## Tuning the shear modulus of InAs (zinc blende) by share of As replaced by Sb

Target: shear modulus of InAs (zinc blende) equal to 26.3 GPa, within 0.5 GPa. The share of As replaced by Sb needed is found from PET-OMat-S calculations in UPET. The available settings are limited to 0, 25, 50, 75 and 100 %.

The first run is made at 100 %. Result: 16.4 GPa. With the first value too low and the first setting already at the edge of the range, all remaining candidates lie on one side. The run at 50 % followed, giving 21.1 GPa. The value moved toward the target without reaching it. At 25 %, further along, 23.0 GPa is obtained. Further in the same direction, at 0 %, a value of 26.1 GPa is found. This is within the tolerance, and the search ends.